The question here is at which strain along [0001] under uniaxial stress the minimum direct gap of BaPbSO (R3m) reaches 1.928 eV, within 0.005 eV. We answer it with PBE calculations in Quantum ESPRESSO 7.5. The available settings are -2, -1, 0, +1 and +2 %, and no others can be run.

Our first run is at 0 %, with a result of 1.952 eV. The value is too high, but one run does not show the direction. We try −2 % next and get 1.900 eV. From a straight line through the last two points, the target should be at roughly −0.9 %. At −1 %, the nearest setting, we get 1.926 eV. With that, the result is inside the tolerance and no further runs are needed.